Which pressure gives ZrO (P-62m) a lattice parameter a of 5.139 Å, within 0.008 Å? Runs with PBEsol in SIESTA are carried out until this is settled. Only the settings 0, 5, 10, 15 and 20 GPa can be used in the calculations.

The first run, at 0 GPa, gives 5.261 Å.

It is known that pressure usually shortens the lattice parameters. With the present value too high, the search therefore continues with 5 GPa, and the result is 5.218 Å.

A straight line through the last two runs reaches the target at about 14.2 GPa. The nearest available setting is 15 GPa, which gives 5.141 Å.

The result falls within the tolerance, and the search stops after three runs.